Which of 12 crystals of space group Cm has a volume per atom of 10.170 Å³, to within 0.500 Å³? We calculate the volume per atom with PET-OMAD-S in UPET 0.3.1, one candidate at a time. Before any calculation, we already know the mean atomic mass of each candidate, as listed below.

| candidate | mean atomic mass (u) |
|---|---|
| Mg4IBr7 | 65 |
| SiGe2C | 46 |
| Si3Ge5 | 56 |
| Ga4AsN3 | 49 |
| Sc3Al2GaN6 | 29 |
| Al3Ga3Sb2As3P | 66 |
| Al7BN8 | 19 |
| Al4As3P | 45 |
| Zn5SeS4 | 53 |
| AlGa2InSbAs3 | 78 |
| GaIn2N3 | 57 |
| HfSi5Ge5C | 58 |

Among crystals of space group Cm, a higher mean atomic mass has mostly gone together with a larger volume per atom in earlier results, and this guides our choice. First we calculate Si3Ge5 and find 21.596 Å³. The value lies above the target. Moving to a lower mean atomic mass, we calculate Sc3Al2GaN6, whose mean atomic mass is 29 u, and get 12.421 Å³. By a straight-line estimate, we want a mean atomic mass of about 22 u. The remaining candidate closest to this is Al7BN8, at 19 u, and it gives 9.888 Å³. This value is within the tolerance, so this crystal is the one we wanted.